Goal: find the biaxial strain in the (100) plane that brings the Fermi velocity of Ti2CN (Pmm2) to 2.325 ×10⁵ m/s within 0.009 ×10⁵ m/s, using LDA calculations in Quantum ESPRESSO. I did not relax the structures in this step. They had been relaxed with PBE beforehand. I can run the calculation at -1.2, 0, +1.2 and +2.4 % and at no other setting.

A first calculation at 0 % yields 2.271 ×10⁵ m/s.

The value is below the target. With only one point I cannot tell which way to move, so I ran a second calculation at -1.2 %, which gives 2.319 ×10⁵ m/s.

That is within tolerance, so I stopped there.